## Finding the pressure that gives Si6GeC5 (Cm) the density I want

The aim is to locate the pressure for which the density of Si6GeC5 (Cm) comes to 3.67 g/cm³ within 0.02 g/cm³, using PET-OMAD-S in UPET 0.3.1. The calculations can only be done at 0, 4, 8 and 12 GPa, not at values in between.

The search begins at 0 GPa, which gives 3.55 g/cm³. The value so far is too low, and since pressure raises the density, the next setting to try is 4 GPa, which gives 3.62 g/cm³. Drawing a straight line through the two most recent points puts the target near 6.9 GPa, so the next run is at 8 GPa, the closest setting available, and it yields 3.70 g/cm³. No available setting hits the target. The neighbouring settings 4 GPa and 8 GPa bracket 3.67 g/cm³, yet both miss it by more than the tolerance, with 8 GPa coming closest at 3.70 g/cm³. Interpolating linearly between them puts the target at roughly 6.5 GPa.